**Selection of a crystal by minimum direct gap from crystals that contain antimony**

Which of 10 crystals that contain antimony has a minimum direct gap of 1.57 eV, within 0.20 eV? We calculated the minimum direct gap with HSE06@PBE in GPAW, one candidate at a time. These calculations were performed on structures relaxed earlier with PBEsol.

For all candidates, the mean atomic mass is known in advance, as listed below.

```
candidate          mean atomic mass (u)
B3SbO6 (C2)                        25.0
Ga6Sb2As3P (P1)                    76.5
Al3Ga2Sb2As3 (Cm)                  68.9
Ga6SbAsP4 (Pm)                     61.6
Al2GaIn3Sb6 (Cm)                   99.9
NbSbO4 (Pnna)                      46.4
Al3InSb4 (P-4m2)                   85.4
Mg6SbPN2 (P4/mmm)                  32.7
LiSbTe2 (P-3m1)                    96.0
Li2TaSbO6 (R-3)                    41.3
```

The choice of candidates was guided by earlier results for crystals that contain antimony, in which a higher mean atomic mass mostly goes with a smaller minimum direct gap.

For Al2GaIn3Sb6, the first candidate, the calculation yields 0.67 eV. With the value below the target, the search moved to Al3InSb4, a crystal with a lower mean atomic mass (85.4 u), which gives 1.68 eV. This crystal thus satisfies the target of 1.57 eV within the tolerance and is the one sought.